### Finding the pressure that gives Ni2SiGe (Heusler) a wanted Fermi velocity

At which pressure does the Fermi velocity of Ni2SiGe (Heusler) reach 6.603 ×10⁵ m/s, within 0.020 ×10⁵ m/s? This is answered with PBEsol calculations in FLEUR. Structural relaxation was done first, with r2SCAN, and the calculations here were run on the resulting structures. The calculations are limited to 0, 4, 8 and 12 GPa, and no other settings are possible.

Starting at 0 GPa, the value comes out as 6.386 ×10⁵ m/s.

Next run: 8 GPa, which gives 6.616 ×10⁵ m/s. It was chosen because the first run used a setting at one end of the range and gave too low a value, so all remaining candidates lie on one side.

Since this lies within the tolerance, the setting is accepted and the search ends.